We have 13 crystals that contain selenium. We look for one with an effective hole mass of 0.140 mₑ, within 0.010 mₑ. Each candidate is calculated separately with PBEsol+D3(BJ), using SIESTA 5.4.2. All structures were first relaxed. This was done with PBE+D3(BJ).

We already know the band gap of every candidate from earlier calculations. The values are as follows.

```
candidate             band gap (eV)
Ga4Se3S (P3m1)                 0.85
Al4Te2SeS (P3m1)               0.79
Ga4TeSe3 (P3m1)                0.40
GaInSeS (Cm)                   0.68
Ga3In9TeSe6S5 (P31m)           0.54
Ga4Te2SeS (P3m1)               0.43
GaInSe2 (P-3m1)                0.37
In8Te2Se3S3 (Pm)               0.41
BiSbTeSe2 (P2/m)               0.32
Ga3InTeSe3 (P3m1)              0.33
Ga3In3Se4S2 (Cm)               0.51
BiSbTeSe2 (R3m)                0.35
Sn3SeS5 (R3)                   0.93
```

To choose, we look at earlier results for crystals that contain selenium. There, a larger effective hole mass mostly goes with a larger band gap.

Start with Al4Te2SeS. Its effective hole mass is 0.357 mₑ.

Too high. We move to a smaller band gap and choose Ga3In3Se4S2 (0.51 eV). This gives 0.179 mₑ.

Fit a straight line to the last two results. The target then lies at a band gap of roughly 0.45 eV. So we take Ga4Te2SeS, whose band gap is 0.43 eV. It gives 0.193 mₑ.

For Ga4Te2SeS the value moved the wrong way. The rule of thumb fails here. The band gap alone does not decide the result. We continue. We are too high. A crystal with a smaller band gap should help. BiSbTeSe2 (R3m) has 0.35 eV and gives 0.116 mₑ.

Draw a straight line through the last two points. It meets the target near a band gap of 0.37 eV. The closest remaining candidate is GaInSe2 (0.37 eV). The result is 0.121 mₑ.

This is too low. So we pick a crystal with a larger band gap: Ga4TeSe3, with 0.40 eV. It gives 0.133 mₑ.

This crystal meets the target of 0.140 mₑ. We stop after six runs.